Biaxial strain in the (001) plane and the density of BaMg2Pb2 (P4/nmm)

I wanted to know at which biaxial strain in the (001) plane the density of BaMg2Pb2 (P4/nmm) reaches 6.66 g/cm³, within 0.01 g/cm³. I answered this with calculations using PBEsol in GPAW. Calculations are possible at -0.75, 0, +0.75 and +1.5 % only, and at no other setting.

At −0.75 %, the first run gives 6.76 g/cm³.
So far the value is too high. Since stretching a crystal usually lowers its density, I moved to +0.75 %, which gives 6.64 g/cm³.
The target lies between the results at −0.75 % and +0.75 %, so I ran 0 %, which lies between them. It gives 6.70 g/cm³.
I stopped without a setting that matches. The target, 6.66 g/cm³, falls between the results at 0 % and +0.75 %, which are adjacent, and neither is close enough. The nearest result belongs to +0.75 % and is 6.64 g/cm³. Joining the two results by a straight line, I estimate that 6.66 g/cm³ would be reached at about +0.50 %.

The following table repeats each run described above, in the sequence in which it was made.

```
strain (%)  density (g/cm³)
−0.75                  6.76
0.75                   6.64
0                      6.70
```